The question is what pressure brings the density of SiO2 (P3_121) to 2.92 g/cm³, give or take 0.04 g/cm³. It is settled by PBE calculations in CP2K. No setting other than 0, 5, 10 and 20 GPa can be run.

First run at 20 GPa: the result is 3.37 g/cm³. So far the result is too high. It is known that pressure raises the density. The search therefore moves to 10 GPa, which gives 3.04 g/cm³. A straight line through the two latest points meets the target at roughly 6.4 GPa. Next is 5 GPa, the nearest available, giving 2.83 g/cm³. The results for 5 GPa and 10 GPa lie on either side of 2.92 g/cm³. These are adjacent settings, so there is nothing left to try, and neither is within the tolerance. Of the two, 5 GPa comes closer with 2.83 g/cm³. Interpolating linearly gives about 7.1 GPa for the target.

For reference, the runs above in the order they were made.

| pressure (GPa) | density (g/cm³) |
|---|---|
| 20 | 3.37 |
| 10 | 3.04 |
| 5 | 2.83 |